### Finding the strain along [110] under uniaxial stress that gives ZnGa2O4 (spinel) a chosen maximum zone-centre phonon frequency without LO shift

For ZnGa2O4 (spinel) I look for the strain along [110] under uniaxial stress at which the maximum zone-centre phonon frequency without LO shift comes to 709.63 cm⁻¹, within 0.90 cm⁻¹, using r2SCAN calculations in the unnamed plane-wave code. For this question I work with the settings -1.5, 0, +1.5 and +3 % only, because those are the ones at which a run can be done.

Starting at -1.5 %, I find 715.00 cm⁻¹. My first run used a setting at one end of the range, and the value came out too high. That leaves settings on one side only, so I try 0 % next, which gives 709.23 cm⁻¹. This is near enough to 709.63 cm⁻¹, and the search is finished. Interpolating between the runs, I would expect exactly 709.63 cm⁻¹ at about -0.10 %.